Which of 11 crystals that contain selenium has a band gap of 1.796 eV, within 0.070 eV? Band gap is calculated for one candidate at a time with r2SCAN+SOC in the unnamed code. For each candidate, the mean nearest-neighbour distance from earlier calculations is listed below.

```
candidate,mean nearest-neighbour distance (Å)
CdSe (wurtzite),2.65
Sc3AgAs2Se2 (P-4m2),2.61
AlCu2BSe4 (I-4),2.21
Zr5Se4 (I4/m),2.78
In2AuBiSe2 (I-4m2),2.68
CdSe (rock salt),2.84
ZnAlPSe (R3m),2.37
FeSe2 (Pnnm),2.36
InCuSe2 (I-42d),2.47
ZnHgSe2 (P6_3mc),2.51
In2CuAsSe2 (I-4m2),2.53
```

The choice of the next candidate follows a trend seen in earlier results for crystals that contain selenium: a larger mean nearest-neighbour distance mostly comes with a smaller band gap. The search starts with Sc3AgAs2Se2, which gives 1.325 eV. Too low. Next candidate with a smaller mean nearest-neighbour distance: ZnHgSe2 (2.51 Å), result 0.173 eV. ZnHgSe2 does not follow the rule of thumb: its result lies further from the target. Mean nearest-neighbour distance alone does not determine the outcome. Since the value is below the target, AlCu2BSe4 is chosen for its smaller mean nearest-neighbour distance (2.21 Å). Result: 1.805 eV. This crystal is the one that was looked for.